Calculations with GPAW, using HSE06@PBE, are performed candidate by candidate in order to find which of 16 crystals that contain bismuth has a minimum direct gap of 1.24 eV, within 0.10 eV. Before these calculations, the structures were relaxed using PBE+D3(BJ). Each candidate's mean atomic mass is known from the outset and appears in the table that follows.

```
candidate,mean atomic mass (u)
BiSb3Te3Se3 (Cm),119
LiBiCl4 (C2/m),60
BiAsTeSe2 (R3m),114
AlBiO3 (R3m),57
LiBiBr4 (C2/m),89
BiSbS2I2 (Pmc2_1),108
YBiTe3 (R3m),136
Bi2BrClO2 (P2_1/m),94
AuBiBr4 (Cmmm),121
BiIO (P4/nmm),117
Bi2IBr (Cm),156
Bi3SbTe5Se (Pm),147
BiSbCl (Cm),122
BiBrO (P4/nmm),102
Bi2Te2Se (R3m),150
Ca4BiI5 (I4/mmm),100
```

Which candidate to try is decided with reference to crystals that contain bismuth, for which earlier work shows that a higher mean atomic mass is mostly accompanied by a smaller minimum direct gap. The calculation for Bi2BrClO2, the first candidate, yields 3.28 eV. As the result exceeds the target, the next candidate should have a higher mean atomic mass. YBiTe3, with 136 u, yields 1.23 eV. This is the crystal that was looked for, and no further candidates need be examined.